Which of 10 crystals of space group I-4m2 has a band gap of 1.03 eV, within 0.06 eV? The band gap is calculated with PBE in CP2K, one candidate at a time. The candidates and their known mean atomic masses:

```
candidate   mean atomic mass (u)
TiSnS4                        49
Li2InFeO4                     31
In5As4P                       90
LuTaSi2O8                     45
Al3SbAs2                      59
Si4PbC5                       38
CaZrAu2Se4                   105
GeSb2S4                       63
Si4SnC5                       29
Si4GeC5                       25
```

Guide for crystals of space group I-4m2, from earlier results: a higher mean atomic mass mostly comes with a smaller band gap.

GeSb2S4 is run first and yields 0.00 eV. To bring the value up, Si4PbC5 follows, whose mean atomic mass of 38 u is lower. Result: 1.01 eV. The match to 1.03 eV identifies this crystal as the one sought. Two runs were made in all.